### Picking out a crystal of wanted formation energy from crystals that contain niobium

Which of 10 crystals that contain niobium has a formation energy of -0.545 eV/atom, within 0.050 eV/atom? We calculate the formation energy one candidate at a time with PET-OMAD-S in UPET.

Earlier calculations give the volume per atom of each candidate, listed below.

```
candidate,structure,volume per atom (Å³)
NbAl2Ru3,P4/mmm,14.0
NbW6,C2/m,15.9
TiNbMo2,Heusler,15.8
TaNbMoP3,P-6,15.0
Ti3NbSi3Ge,Pm,14.9
TiTa2NbN4,I-4m2,10.2
TiNbSi2Ge2,C2,14.9
TaNbSi2,R-3m,16.6
NbPd2,I4/mmm,15.6
HfTi2Ta2NbN6,Pmm2,10.3
```

For crystals that contain niobium, earlier results mostly pair a larger volume per atom with a higher formation energy. Candidates are picked with this in mind.

First up is TiTa2NbN4: -1.349 eV/atom.

Too low. Moving to a larger volume per atom, we try NbAl2Ru3 (14.0 Å³) and get -0.602 eV/atom.

Below target, so we choose a larger volume per atom. Ti3NbSi3Ge (14.9 Å³) gives -0.541 eV/atom.

This crystal is the one sought, so the search ends after three runs.